Which of 15 crystals of space group P4/mmm has a mean nearest-neighbour distance of 2.731 Å, within 0.020 Å? To answer this, the mean nearest-neighbour distance is calculated candidate by candidate at the PET-OMat-S level using UPET.

Each candidate is listed below together with its mean atomic mass, which is known beforehand.

| candidate | mean atomic mass (u) |
|---|---|
| Ti2Ru3W | 97.1 |
| CrW2O9 | 47.0 |
| MnAl2 | 36.3 |
| CeHfN2 | 86.7 |
| HfNbSiC | 77.9 |
| CaZr2PbO6 | 52.6 |
| NiPt2Re | 158.8 |
| Ba3Ti2SnO9 | 51.4 |
| Fe7Ni | 56.2 |
| Fe6CoGe | 58.3 |
| MnCr2Fe | 53.7 |
| Mn2ZnAg | 70.8 |
| CrMoN2 | 44.0 |
| Cu4As2S | 62.3 |
| Ba3CdP2O | 86.0 |

For crystals of space group P4/mmm, earlier data suggest that the mean nearest-neighbour distance is mostly larger where the mean atomic mass is higher, which is used to direct the search.

The first candidate, CrMoN2, gives a mean nearest-neighbour distance of 2.094 Å.

Since the result lies below the target, the next candidate should have a higher mean atomic mass. The choice is NiPt2Re (158.8 u), giving 2.722 Å.

The result agrees with 2.731 Å within the tolerance, so this crystal is the one sought.